Finding the right elastic constant C11 among crystals that contain calcium

Which of 16 crystals that contain calcium has an elastic constant C11 of 142.1 GPa, within 10.0 GPa? We calculate the elastic constant C11 with PBEsol in GPAW 26.7.0, one candidate at a time.

First, the formation energy of every candidate. Earlier calculations give these values:

| candidate | formation energy (eV/atom) |
|---|---|
| Ca2MgS3 (P-3m1) | -1.955 |
| CaHfSO2 (P4/mmm) | -2.682 |
| Ba2CaF6 (P-3m1) | -3.846 |
| CaIn2Si2 (P4mm) | 0.044 |
| CaGa2Se4 (I-4) | -0.945 |
| CaHg (CsCl type) | -0.613 |
| Ca3SbN (Pm-3m) | -1.161 |
| CaMgSi2O6 (R-3) | -2.837 |
| Ca2Sn (antifluorite) | -0.642 |
| CaMg2Bi2 (P-3m1) | -0.577 |
| Ca3BiN (Pm-3m) | -1.100 |
| CaPb2SbP (P3m1) | -0.406 |
| Ca2MgTe3 (P-3m1) | -1.359 |
| CaAlAsO (P6_3mc) | -1.857 |
| Ca2ZnN2 (I4/mmm) | -0.772 |
| CaMnF6 (Fm-3m) | -2.933 |

To choose, we use what earlier results show for crystals that contain calcium. Those with a higher formation energy mostly have a lower elastic constant C11.

1. Our first calculation is for CaIn2Si2. It gives 78.7 GPa.
2. The result is too low. We move to a lower formation energy and take Ca2Sn (-0.642 eV/atom). It gives 67.0 GPa.
3. Ca2Sn moved us away from the target. The formation energy alone does not decide the result. The search continues. We are below the target. So we look for a lower formation energy. CaAlAsO, at -1.857 eV/atom, gives 140.4 GPa.

That is close enough to 142.1 GPa. This crystal is the one we wanted.